The question is which of 10 films that contain caesium has a density of states near the Fermi level of 0.571 states/eV per atom, within 0.030 states/eV per atom. I calculated candidates one at a time using PBEsol in VASP. From earlier calculations I have the mean nearest-neighbour distance for every candidate:

| candidate | crystal structure | film | mean nearest-neighbour distance (Å) |
|---|---|---|---|
| CsRb2(110) | – | 8 Å, Rb at the surface | 4.90 |
| CsFe2SiAs(100) | I4mm | 5.5 Å | 2.55 |
| Cs2TiPCl(11-20) | P-6m2 | 8.5 Å | 2.98 |
| CsZr2As2(100) | I4/mmm | 6.8 Å | 2.86 |
| CsMn2P2(101) | I4/mmm | 10.9 Å | 2.47 |
| Cs2BaZn6Sn6(100) | – | 7 Å, Cs at the surface | 2.88 |
| CsFe2As2(101) | I4/mmm | 3.6 Å | 2.56 |
| CsNdTe2(11-20) | R-3m | 4.6 Å | 3.20 |
| CsRb3(110) | Fm-3m | 16.0 Å | 4.88 |
| CsCoCuS2(100) | I-4m2 | 5.7 Å | 2.43 |

The choice follows a trend seen earlier among films that contain caesium, where a larger mean nearest-neighbour distance mostly goes with a higher density of states near the Fermi level.

1. For CsNdTe2(11-20), the first one I calculated, the density of states near the Fermi level is 1.810 states/eV per atom.
2. To bring the value down I chose CsCoCuS2(100), with a smaller mean nearest-neighbour distance (2.43 Å). It gives 0.574 states/eV per atom.

This crystal fits the target within the tolerance, and I stopped the search after two runs.